## Screening films that contain germanium for a target ionisation energy

Among 12 films that contain germanium, I looked for one with an ionisation energy of 5.0 eV within 0.1 eV, calculating the ionisation energy with LDA in SIESTA for one candidate at a time. I took the crystal structures from earlier relaxations performed with PBE. Table 1 lists the band gap of each candidate, taken from earlier calculations.

| candidate | crystal structure | film | band gap (eV) |
|---|---|---|---|
| Ge3Sn(100) | Pmn2_1 | 6.3 Å, H-capped | 1.7 |
| In2Ge2O7(110) | C2/m | 5.3 Å | 1.3 |
| GeO2(001) | rutile | 4.4 Å | 0.3 |
| GeSe2(110) | I-42d | 10.7 Å | 1.3 |
| K2Au2GeSe4(010) | Fddd | 7.0 Å | 1.9 |
| HfGeO4(001) | I4_1/a | 5.3 Å | 3.1 |
| AuGe2SbTe5(11-20) | P3m1 | 4.2 Å | 0.3 |
| GeSn(010) | P2_1/m | 4.4 Å, H-capped | 1.4 |
| SiGe5(11-20) | P3m1 | 6.1 Å, H-capped | 1.2 |
| ZnGeO3(11-20) | R-3 | 5.0 Å | 1.9 |
| CaGaGeH(11-20) | P3m1 | 6.2 Å | 0.4 |
| SiGeSn2(11-20) | P3m1 | 8.6 Å, H-capped | 0.9 |

Among films that contain germanium, a larger band gap has in earlier calculations mostly gone together with a higher ionisation energy, and I relied on this to choose the next candidate. I began with CaGaGeH(11-20) and found an ionisation energy of 4.2 eV. With the result too low, I selected SiGeSn2(11-20), which has a larger band gap of 0.9 eV. It yielded 4.6 eV. A straight line through the last two results puts the target at a band gap of about 1.4 eV. Of the remaining candidates, GeSn(010) comes closest, at 1.4 eV, and it gave 5.0 eV. This agrees with 5.0 eV within the tolerance, so no further candidates needed to be examined.